## Screening crystals of space group P3m1 for one particular estimated Vickers hardness

Here are 12 crystals of space group P3m1. We want one whose estimated Vickers hardness comes to 6.76 GPa, within 0.30 GPa. Candidates are calculated one after another with PBE in GPAW 26.7.0.

Each candidate's bulk modulus is already known from past calculations. The table gathers them in one place.

```
candidate  bulk modulus (GPa)
InBSbP                   70.5
SiC2                    239.4
SiGe                     74.8
Al2AsP                   74.5
GaAlSb2                  47.7
AlInSbP                  53.0
AlIn2As2P                58.6
SiGe2                    70.0
AlGa2As3                 64.4
Al3AsP2                  77.2
Ga3As2P                  67.6
InAlN2                  152.5
```

For crystals of space group P3m1, the bulk modulus and the estimated Vickers hardness tend to rise together. Earlier results show that a higher bulk modulus mostly means a higher estimated Vickers hardness. The search follows that hint.

Starting with AlInSbP, we get 4.21 GPa. The result falls short. We turn to a crystal with a higher bulk modulus: Al2AsP, at 74.5 GPa. Its result is 6.30 GPa. The last two results define a straight line. It reaches the target at a bulk modulus of roughly 79.2 GPa. Al3AsP2, at 77.2 GPa, is the nearest candidate left, and it gives 6.69 GPa. That makes this crystal the answer. It took three runs to find it.